**Biaxial strain in the (001) plane required for a target maximum zone-centre phonon frequency without LO shift in In4SbAsP2 (P-4m2)**

The question considered is which biaxial strain in the (001) plane brings the maximum zone-centre phonon frequency without LO shift of In4SbAsP2 (P-4m2) to 305 cm⁻¹, with a tolerance of 1 cm⁻¹. It is answered by MACE-MPA-0 calculations in MACE. The search is restricted to the computed settings, namely -1.5, -0.75, 0, +0.75 and +1.5 %.

The run at 0 %, the first of the series, gives 296 cm⁻¹. This is below the target. Since one run does not show which direction to take, a second run is made at +0.75 %, giving 292 cm⁻¹. From the last two points, a linear estimate puts the target at roughly -1.69 %. The nearest setting is -1.5 %, where the result is 305 cm⁻¹. The target is reached at -1.5 %, where the result is 305 cm⁻¹, after three runs.